The search looks for the pressure that brings the minimum direct gap of YGa2N3 (Cm) to 1.57 eV within 0.01 eV, using WC calculations in GPAW. Structure relaxation was done separately, with PBEsol. Calculations can be run at 0, 2.5, 5 and 7.5 GPa and at no other settings.

At 0 GPa, the first calculation gives 1.31 eV. The value from the first run, made at an end of the range, is too low. The settings left all lie on one side. The next run uses 2.5 GPa and yields 1.39 eV. A straight line through the last two runs reaches the target at about 8.1 GPa. The nearest available setting, 7.5 GPa, gives 1.57 eV. The tolerance is met, which completes the search after three runs.

For reference, the runs described above are listed below in the order they were carried out.

```
pressure (GPa)  minimum direct gap (eV)
0                                  1.31
2.5                                1.39
7.5                                1.57
```